Picking a crystal by band gap from among crystals of three elements

We have 14 crystals of three elements, and we want the one whose band gap comes to 1.83 eV, give or take 0.07 eV. Each candidate gets its own WC calculation in GPAW. These calculations use structures that were relaxed with a different method, PBE.

To guide the choice we have the mean atomic mass for all candidates, as listed here.

```json
[
  {"candidate": "SiGe3O8 (P3)", "mean atomic mass (u)": 31},
  {"candidate": "In2Ni3Sn2 (C2/m)", "mean atomic mass (u)": 92},
  {"candidate": "RbFeTe2 (C2/c)", "mean atomic mass (u)": 99},
  {"candidate": "Pb2TeSe (P4/mmm)", "mean atomic mass (u)": 155},
  {"candidate": "ScCuTe2 (P3m1)", "mean atomic mass (u)": 91},
  {"candidate": "CdCu3S4 (P3m1)", "mean atomic mass (u)": 54},
  {"candidate": "NiPtSi2 (Pmc2_1)", "mean atomic mass (u)": 77},
  {"candidate": "W2MoO9 (Cmmm)", "mean atomic mass (u)": 51},
  {"candidate": "LuSbO4 (P2_12_12)", "mean atomic mass (u)": 60},
  {"candidate": "Fe2PdPt (P4mm)", "mean atomic mass (u)": 103},
  {"candidate": "Ga3InO6 (Cm)", "mean atomic mass (u)": 42},
  {"candidate": "AlInAs2 (R3m)", "mean atomic mass (u)": 73},
  {"candidate": "Cd6Te5S (Cm)", "mean atomic mass (u)": 112},
  {"candidate": "CrWP2 (P3m1)", "mean atomic mass (u)": 74}
]
```

To choose the next candidate, we lean on earlier results for crystals of three elements, which show that those with a higher mean atomic mass mostly have a smaller band gap.

First up is W2MoO9, with a band gap of 0.27 eV. This is below the target. The next crystal is SiGe3O8 (P3), whose mean atomic mass of 31 u is lower. It gives 3.45 eV. A straight line through the last two results puts the target at a mean atomic mass of about 41 u. Of the crystals left, Ga3InO6 comes closest with 42 u, and it gives 1.44 eV. Here is where the search stops. The rule that guided us, together with everything computed so far, puts the mean atomic mass we need somewhere between 31 u and 42 u, and none of the remaining candidates lies in that range. The nearest result came from Ga3InO6, with 1.44 eV, compared with the target of 1.83 eV.